### Tuning the minimum direct gap of In6TeS5 (single layer) by strain along a shortest lattice vector under uniaxial stress

Target: a minimum direct gap of 2.002 eV for In6TeS5 (single layer), with a tolerance of 0.006 eV. The setting to vary is the strain along a shortest lattice vector under uniaxial stress, and the calculations use PBEsol in GPAW 26.7.0. We can only run the calculations at -1.5, -0.75, 0, +0.75 and +1.5 %.

The search opens with a run at 0 %, which gives 1.957 eV. Too low so far. To learn which way to move, we add a run at +0.75 %, which gives 1.908 eV. The linear estimate from the last two runs puts the target near -0.69 %. We run at -0.75 %, the closest setting available, and get 2.003 eV. This is within the tolerance, so the search ends here.